Which of 12 point defects in crystals that contain sulfur has a change in volume per atom of 1.765 %, within 0.200 %? The change in volume per atom is calculated with PET-OMat-S+D3(BJ) in UPET, one candidate at a time.

Previous calculations supply the distance to the site's neighbours for all candidates. They are collected in the following table.

```
candidate,crystal structure,defect,mean distance to neighbours (Å)
W4SeS7,P3m1,"Bi-doped, cell of 36 atoms",2.85
WSeS,P-6m2,25% Cl,2.58
ZrHf4S10,C2/m,5% As,2.67
Zn2SeS,P6_3mc,"P-doped, cell of 32 atoms",2.28
W3MoS8,Pmm2,"N-doped, cell of 24 atoms",2.02
InBi3Se3S3,Cm,"I-doped, cell of 30 atoms",3.26
ZrSeS,C2/m,12.5% N,2.07
Ga3InS4,P3m1,"Te-doped, cell of 32 atoms",2.62
Sb2S3,Pnma,"I-doped, cell of 40 atoms",3.06
Sb2TeSeS,R3m,"Zn-doped, cell of 35 atoms",2.32
MgIn2S4,I4_1/amd,"Sn-doped, cell of 28 atoms",2.65
HgS,P3_221,"N-doped, cell of 24 atoms",2.11
```

Guide for the search: in earlier results for point defects in crystals that contain sulfur, a larger distance to the site's neighbours mostly came with a larger change in volume per atom. Starting with ZrHf4S10 with 5% As, the change in volume per atom comes out as 0.240 %. Below the target: the next choice is I-doped Sb2S3, with a larger distance to the site's neighbours of 3.06 Å, giving 2.179 %. From a straight line through the two latest results, the target lies at a distance to the site's neighbours of roughly 2.98 Å. We take Bi-doped W4SeS7, with 2.85 Å, and obtain 1.845 %. The match is within the tolerance, so the search over crystals is complete.